# Mean nearest-neighbour distance of Bi2S3 (R-3m) as a function of biaxial strain in the (0001) plane

For Bi2S3 (R-3m), the biaxial strain in the (0001) plane is to be found at which the mean nearest-neighbour distance equals 2.830 Å to within 0.001 Å. The question is answered by calculations with optB88-vdW, using CP2K 2026.2. No settings other than -1.5, -0.75, 0, +0.75 and +1.5 % were considered in the calculations.

The search is started at 0 %, where 2.832 Å is obtained. The next run used -1.5 %, which gave 2.819 Å. This setting was chosen on the side indicated by physics, since stretching a crystal usually moves its atoms apart and the preceding value was too high. Since the target falls between the results at -1.5 % and 0 %, the next run is made at -0.75 %, between the two. It yields 2.826 Å. No setting met the tolerance. The target 2.830 Å lies between the results for the neighbouring settings -0.75 % and 0 %, but neither result falls within the tolerance. The closest result, 2.832 Å, was obtained with 0 %. A linear interpolation between the two results reaches the target at about -0.25 %.